Task: find the biaxial strain in the (001) plane at which the strain normal to the plane of ZnO (zinc blende) reaches -3.3 %, within 0.3 %. Each run calculates the strain normal to the plane with PBEsol in Quantum ESPRESSO 7.5. Runs are possible only at -2, -1, +1 and +2 %.

The first run, at +1 %, gives -1.6 %. It is known that a crystal that is stretched in a plane usually gets thinner across it. As the value so far is too high, +2 % is chosen next and yields -3.2 %. The result lies within the tolerance of the target, and the search stops after two runs.